### Search over biaxial strain in the (001) plane for a set band gap in Zr3HfO8 (P-4m2)

For Zr3HfO8 (P-4m2), the question is which biaxial strain in the (001) plane gives a band gap of 6.198 eV, to within 0.020 eV. It is answered with HSE06@PBE calculations in GPAW. The geometries used were relaxed with PBE in advance. No settings other than -1.5, -0.75, 0, +0.75 and +1.5 % are available for calculation.

The first run, at +1.5 %, gives 5.848 eV. The first run used a setting at one end of the available range, and its value was too low. Only settings on one side therefore remain, and the next is +0.75 %, which gives 6.001 eV. A linear estimate from the last two runs puts the target near -0.22 %. The closest setting available, 0 %, gives 6.142 eV. That moved towards the target but fell short. Going further, to -1.5 %, gives 6.264 eV. Drawing a straight line through the last two results gives about -0.69 %, so the next run is at -0.75 %, the nearest setting. It gives 6.203 eV. This is within the tolerance, so the search ends.